Adjusting the biaxial strain in the (001) plane to reach a target minimum direct gap in LiIn2CuTe4 (I-4)

For LiIn2CuTe4 (I-4), the aim was to find the biaxial strain in the (001) plane at which the minimum direct gap reaches 0.566 eV, to within 0.008 eV. The calculations were made with optB88-vdW in SIESTA. The crystal structures had been relaxed beforehand with PBEsol. Runs are possible only at the following settings: 0, +1, +2 and +3 %.

The calculation at 0 %, the first of the series, gave 0.734 eV. With the extreme setting of the first run giving too high a result, every remaining candidate lay on a single side of it. Of these, +2 % was tried next, and the calculation returned 0.625 eV. On a straight line through the two latest runs, the target falls at about +3.1 %. The run at +3 %, the closest available, gave 0.567 eV. With this result the target is met within the tolerance, after three runs.